This entry tracks a search over biaxial strain in the (001) plane for Si11Ge (P-4m2). The target is a density of 2.57 g/cm³ within 0.01 g/cm³, and each run uses LDA in CP2K 2026.2. Of all possible settings, only 0, +1.2, +2.4 and +3.6 % can be used in a run.

Run 1, at 0 %, comes out at 2.68 g/cm³. Because stretching a crystal usually lowers its density, a value that is too high means stepping toward +2.4 %. Result: 2.60 g/cm³. The target should fall at about +3.3 %, going by a straight line through the last two runs. +3.6 % is the nearest available choice and gives 2.57 g/cm³. This meets the tolerance. Search finished.